The band gap of KCl (rock salt) should come to 4.38 eV, within 0.04 eV. The question is which share of Cl replaced by Br achieves this, and LDA calculations in VASP 6.6.1 settle it. These calculations start from structures relaxed with PBEsol. The calculations could be run only at 0, 25, 50, 75 and 100 %.

The first run, at 25 %, gives 4.58 eV.
That is too high. A single run does not show which way to go, so a second run follows at 75 %. It gives 4.24 eV.
By a linear estimate, the target lies near 54 %. The next run uses the closest setting, 50 %. It returns 4.38 eV.
It lies within the tolerance of the target. No further run is needed.